The question addressed here is which biaxial strain in the (001) plane brings the in-plane stress of SnSiO4 (Pmn2_1) to 3.25 GPa, to within 0.30 GPa, and it is answered by a series of PET-OMat-S calculations with UPET 0.3.1. Only the settings -1, -0.5, +0.5 and +1 % are admissible in the runs, which means that the search proceeds over these values alone.

At +0.5 %, the starting point of the search, the result is 1.73 GPa.

As the current result is too low and more stretching needs more tensile stress, the search continues on the side this indicates, with +1 %. That run gives 3.42 GPa. The result therefore agrees with the target of 3.25 GPa within the tolerance, and no further runs are needed.